The lattice parameter a of CdS (zinc blende) depends on the share of Cd replaced by Mg. Target: 5.83 Å, tolerance 0.01 Å. Each run is a PBEsol calculation in VASP. Results can be obtained only for 0, 25, 50, 75 and 100 %.

Run 1 at 50 % gives 5.74 Å. Too low, and one point cannot show the trend. Second run at 75 %: 5.69 Å. By a straight line through the last two results, the target lies at about 5 %. Closest setting: 0 %. It gives 5.83 Å. This is within the tolerance. The search ends after three runs.

The table gives every run described above, in order of execution.

| share replaced (%) | a (Å) |
|---|---|
| 50 | 5.74 |
| 75 | 5.69 |
| 0 | 5.83 |